Calculations with r2SCAN in the unnamed code were used to establish at which share of As replaced by P the effective hole mass of GaInAs2 (Amm2) comes to 0.16 mₑ, with a tolerance of 0.01 mₑ. Calculations are available only at 0, 12.5, 62.5, 87.5 and 100 %.

The first run, at 12.5 %, gave 0.08 mₑ. As the result lies below the target and the trend is not yet known, a second point was calculated at 87.5 %, with the result 0.19 mₑ.

Joining the last two results by a straight line puts the target at roughly 67 %. At 62.5 %, the nearest available setting, the result was 0.16 mₑ. The required value of 0.16 mₑ is reproduced within the tolerance. No further settings were tried.

The runs are summarised below in chronological order.

<table>
<tr><th>share replaced (%)</th><th>hole mass (mₑ)</th></tr>
<tr><td>12.5</td><td>0.08</td></tr>
<tr><td>87.5</td><td>0.19</td></tr>
<tr><td>62.5</td><td>0.16</td></tr>
</table>